Target formation energy for Cd5HgS6 (Pm) and the share of Cd replaced by Zn that gets there

For Cd5HgS6 (Pm), at which share of Cd replaced by Zn does the formation energy come to -0.62 eV/atom within 0.01 eV/atom? This is settled by MACE-MPA-0+D3(BJ) calculations in MACE 0.3.16. We can run at 0, 20, 60, 80 and 100 % and at no other settings.

The first run, at 60 %, gives -0.68 eV/atom. As the value is too low and a single run gives no direction, the next run is at 100 %. It comes out at -0.75 eV/atom.

A straight line through the last two runs reaches the target at about 26 %. The nearest setting available is 20 %, which gives -0.62 eV/atom. That is within the tolerance of the target, so the search stops here after three runs.